Finding a target minimum optical phonon frequency among crystals of four elements

The aim is to find, among 8 crystals of four elements, one with a minimum optical phonon frequency of 39.8 cm⁻¹, to within 3.0 cm⁻¹. Candidates are calculated one after another with PET-OMat-S+D3(BJ), using UPET 0.3.1. The bulk modulus of each candidate is known from earlier calculations:

| candidate | bulk modulus (GPa) |
|---|---|
| AlGa2In2P5 (R3m) | 74.5 |
| Al4SeC2S (I-4) | 112.2 |
| Al3Ga2InP6 (Pm) | 81.4 |
| GeSnSe3S (P3m1) | 42.3 |
| ScGaInN3 (P3m1) | 193.4 |
| MgHgBr2Cl2 (Cm) | 19.8 |
| Bi3Sb3Te5Se4 (Cm) | 33.6 |
| YSc2InN4 (Pmm2) | 182.7 |

Earlier results for crystals of four elements show that those with a higher bulk modulus mostly have a higher minimum optical phonon frequency. This guides the choice of the next candidate. The first candidate is GeSnSe3S, with a minimum optical phonon frequency of 27.1 cm⁻¹. Below the target. Next is AlGa2In2P5, with a bulk modulus of 74.5 GPa, which is higher. The calculation gives 40.7 cm⁻¹. That matches the target 39.8 cm⁻¹ within the tolerance, and the search ends after two runs.